# Finding the pressure that gives SrZrRu6Si4 (P6/mmm) a chosen density

The aim here is to find the pressure at which SrZrRu6Si4 (P6/mmm) has a density of 7.990 g/cm³, within 0.020 g/cm³. The density was calculated with PBEsol in Quantum ESPRESSO. Runs could be performed only at 0, 2, 4 and 8 GPa.

The search begins at 0 GPa, with a result of 7.909 g/cm³. At this point the value is too low. It is known that pressure raises the density. Following this, we chose 2 GPa, which gives 7.989 g/cm³. This is within the tolerance, so the search is complete.